Among 15 crystals that contain iron, find one with a density of 9.3 g/cm³ to within 0.3 g/cm³. Each candidate needs its own PBEsol calculation in Quantum ESPRESSO. For each candidate we already have the mean atomic mass:

```
candidate            mean atomic mass (u)
Fe2AsBr (P-6m2)                        67
MnFe2Ni3 (Pmmm)                        57
BaHfFe2O6 (P4/mmm)                     52
CaFeSi2O6 (C2/c)                       25
Sr3Fe2CoO6 (P4/mmm)                    44
Fe2CoPd (P3m1)                         69
Fe3Ni (C2/m)                           57
FeCo7 (P-6m2)                          59
SrFePdGe2 (I-4m2)                      79
V2FeCo5N2 (Fmmm)                       48
FeTe2 (Pa-3)                          104
MnFePd3Pt3 (Amm2)                     127
Sr2TiFeO6 (Fm-3m)                      37
FeNi2Au (R-3m)                         93
Fe2Co3Ni2Pt (Pmmm)                     75
```

For crystals that contain iron, earlier results link mean atomic mass and density. Where the mean atomic mass is higher, the density is mostly higher too. That steers the search.

The first candidate is Sr2TiFeO6. Its density comes out at 5.6 g/cm³. Too low. The next candidate should have a higher mean atomic mass. We take Fe2Co3Ni2Pt (75 u), which gives 11.1 g/cm³. That is too high. So we pick a crystal with a lower mean atomic mass: MnFe2Ni3, whose mean atomic mass is 57 u. It gives 8.8 g/cm³. A straight line through the last two results puts the target at a mean atomic mass of about 61 u. Of the candidates left, FeCo7 comes nearest, at 59 u, and it gave 9.3 g/cm³. So this crystal is the one sought. We stop here.